### Biaxial strain in the (001) plane required for a target maximum zone-centre phonon frequency without LO shift in RbNaH2O2 (Pm)

For RbNaH2O2 (Pm), the biaxial strain in the (001) plane is varied until the maximum zone-centre phonon frequency without LO shift is within 0.5 cm⁻¹ of 3751.5 cm⁻¹. The runs use PBE in VASP 6.6.1. The available settings are limited to 0, +1, +2 and +3 %.

A first run at 0 % yields 3741.4 cm⁻¹. Starting from an extreme setting gave a value that is too low. That leaves settings on one side only, and the next run, with +1 %, gives 3745.2 cm⁻¹. From a straight line through the two latest points, the target lies at about +2.7 %. At +3 %, the nearest setting, the result is 3751.5 cm⁻¹. This run is within the tolerance. No further settings are tried.